Sought here is the pressure that gives In4I2BrCl (Cm) a minimum direct gap of 0.729 eV within 0.010 eV. The values come from PBEsol in the unnamed code. Runs are possible only at 0, 0.5, 1 and 1.5 GPa.

A first calculation at 0 GPa returns 0.924 eV.

Too high: that was the outcome of the first run, made at the end of the available range. With the search now confined to one side, 0.5 GPa is tried next and gives 0.845 eV.

From the last two results, a straight line suggests roughly 1.23 GPa. The nearest choice is 1 GPa, which gives 0.776 eV.

By a linear estimate, the target lies at about 1.34 GPa. Running at the nearest setting, 1.5 GPa, yields 0.724 eV.

This falls within the tolerance, so the search for 0.729 eV ends with four runs.

Each run named in the text is listed here, earliest first.

```
pressure (GPa),minimum direct gap (eV)
0,0.924
0.5,0.845
1,0.776
1.5,0.724
```